## NiRu2SiGe2 (P3m1): finding the right pressure for a target mean nearest-neighbour distance

This search looks for the pressure that brings the mean nearest-neighbour distance of NiRu2SiGe2 (P3m1) to 2.4760 Å (tolerance 0.0020 Å). Calculations use PBEsol in GPAW 26.7.0. The available settings are limited to 0, 3, 6, 9 and 12 GPa, and the answer must be sought among these.

Starting point 0 GPa, result 2.4988 Å. The value so far is too high. Since pressure usually brings the atoms closer together, the next run uses 6 GPa, which gives 2.4826 Å.

The linear estimate says about 8.4 GPa. We ran the nearest available setting, 9 GPa, and got 2.4748 Å. This falls within the tolerance of the target, and the search ends after three runs.